Searching among crystals of two elements for a given Young's modulus

Our goal is a crystal with a Young's modulus of 36.8 GPa, within 8.0 GPa, among 10 crystals of two elements. With MACE-MPA-0 in MACE, we calculate one candidate at a time until we find one.

For every candidate the volume per atom is known from earlier calculations, and the table below summarises these values.

| candidate | structure | volume per atom (Å³) |
|---|---|---|
| LiCd3 | Cu3Au type | 20.6 |
| MgTe | wurtzite | 34.5 |
| Ni3Pt | Cu3Au type | 12.2 |
| LuAl3 | Cu3Au type | 18.5 |
| NiMo | P4/mmm | 13.4 |
| MoAs | I4_1md | 15.9 |
| Sn3N4 | P6_3/m | 17.1 |
| Al3Rh | Cu3Au type | 14.4 |
| CdSe | rock salt | 23.7 |
| HfB2 | P6/mmm | 10.0 |

Among crystals of two elements, earlier results show that the Young's modulus is mostly lower when the volume per atom is larger, which gives us a sensible order in which to test the candidates.

We begin the search with Sn3N4, obtaining a Young's modulus of 100.2 GPa. Too high. A crystal with a larger volume per atom should bring us closer, so we try LiCd3 with 20.6 Å³, which gives 40.3 GPa. This crystal is therefore the one we were looking for, and the search ends here.